**Matching a target mean nearest-neighbour distance across crystals of space group P4/mmm that contain silver**

Among 14 crystals of space group P4/mmm that contain silver, we look for a mean nearest-neighbour distance of 3.06 Å, within 0.04 Å. One candidate at a time, PBEsol calculations in Quantum ESPRESSO give the mean nearest-neighbour distance. The table lists the mean atomic mass of each candidate, which is already known.

```json
[
  {"candidate": "V2GaAgO6", "mean atomic mass (u)": 38},
  {"candidate": "Li2AgN", "mean atomic mass (u)": 34},
  {"candidate": "AlAg", "mean atomic mass (u)": 67},
  {"candidate": "Na3Ag2", "mean atomic mass (u)": 57},
  {"candidate": "Ag2PdBr4", "mean atomic mass (u)": 92},
  {"candidate": "Al3Ni2Ag", "mean atomic mass (u)": 51},
  {"candidate": "Ag2Au3", "mean atomic mass (u)": 161},
  {"candidate": "CuAg", "mean atomic mass (u)": 86},
  {"candidate": "AgPd", "mean atomic mass (u)": 107},
  {"candidate": "Cu2AgN", "mean atomic mass (u)": 62},
  {"candidate": "CaHfAg2Sn4", "mean atomic mass (u)": 114},
  {"candidate": "TaCo2Ag", "mean atomic mass (u)": 102},
  {"candidate": "Ag6AsP", "mean atomic mass (u)": 94},
  {"candidate": "LiAgCl2", "mean atomic mass (u)": 46}
]
```

Earlier results for crystals of space group P4/mmm that contain silver suggest a rule of thumb. If the mean atomic mass is higher, the mean nearest-neighbour distance is mostly larger as well, and this steers the search. We begin with LiAgCl2 and obtain a mean nearest-neighbour distance of 2.67 Å. We need a higher result, so we take CuAg, with a higher mean atomic mass of 86 u. The calculation gives 2.69 Å. The result is too low. Next comes CaHfAg2Sn4, whose mean atomic mass is higher at 114 u, and it yields 3.08 Å. CaHfAg2Sn4 meets the target with 3.08 Å, after three runs.